Calculations with PBE+D3(BJ) (VASP 6.6.1) were run on one candidate after the other to find which of 13 point defects in crystals that contain sulfur has a change in volume per atom of 1.1 %, with a tolerance of 0.2 %.

Earlier calculations provide the distance to the site's neighbours of each candidate, as given in the table below.

```
candidate   crystal structure                                            defect  mean distance to neighbours (Å)
Ta2PdSe2S4                 Cm                                          16.7% Hf                            2.635
MoTeS                      Pm                                            25% Bi                            2.852
WMo2Se3S3                  Cm                        Br-doped, cell of 27 atoms                            2.605
Ga3InSe2S2               P3m1                         I-doped, cell of 32 atoms                            2.963
TiPt2Se4S2               P3m1                                          6.25% As                            2.500
TiSnTe2S2                P3m1                        Ga-doped, cell of 24 atoms                            2.371
ZrHfSe2S2                P3m1                        Br-doped, cell of 24 atoms                            2.770
ZrTiS4                  P-3m1                                           3.12% P                            2.459
HfSnS4                   P3m1                         P-doped, cell of 24 atoms                            2.569
TaWS4                   P-6m2                        Br-doped, cell of 24 atoms                            2.656
PtSnS4                   P2/m                        Te-doped, cell of 24 atoms                            2.800
HfS3                   P2_1/m  4.17% I, +1.5% biaxial strain in the (001) plane                            2.725
ZrHfTi2S8                P2/m                                          12.5% Cl                            2.611
```

Since, for point defects in crystals that contain sulfur, a larger distance to the site's neighbours has mostly been found together with a larger change in volume per atom, this trend served as a guide for the choice.

1. The search opens with I-doped Ga3InSe2S2, whose change in volume per atom comes out at 2.6 %.
2. As the value is above the target, Te-doped PtSnS4 is chosen next for its smaller distance to the site's neighbours of 2.800 Å, and it gives 2.8 %.
3. With Te-doped PtSnS4, the result departs from the target instead of approaching it, so the distance to the site's neighbours cannot be the only factor. As the value is above the target, Br-doped WMo2Se3S3 is chosen next for its smaller distance to the site's neighbours of 2.605 Å, and it gives 0.0 %.
4. From a straight line through the two most recent results, the target corresponds to a distance to the site's neighbours of roughly 2.682 Å. The nearest remaining candidate, Br-doped TaWS4 (2.656 Å), gives 1.4 %.
5. The linear estimate based on the last two results is a distance to the site's neighbours of about 2.645 Å. Of the candidates not yet calculated, Ta2PdSe2S4 with 16.7% Hf (2.635 Å) lies nearest and yields 1.1 %.

Because this result lies within the tolerance, this crystal is the one sought, identified after five runs.